For SiO2 (P6_222), the mean nearest-neighbour distance should be 1.614 Å, within 0.001 Å. Which biaxial strain in the (10-10) plane gives this? PBEsol calculations in ABINIT are used to find out. We can run the calculation at -1, 0, +1 and +2 % only.

First run: 0 %. Result: 1.611 Å. The current value is too low. Physics tells us that stretching a crystal usually moves its atoms apart. This points to +2 %, which gives 1.618 Å.

The last two runs give a straight line. It reaches the target at about +0.9 %. We run at +1 %, the nearest setting, and get 1.614 Å. The value lies within the tolerance, so we stop.

All runs described above are listed here in order.

| strain (%) | mean nearest-neighbour distance (Å) |
|---|---|
| 0 | 1.611 |
| 2 | 1.618 |
| 1 | 1.614 |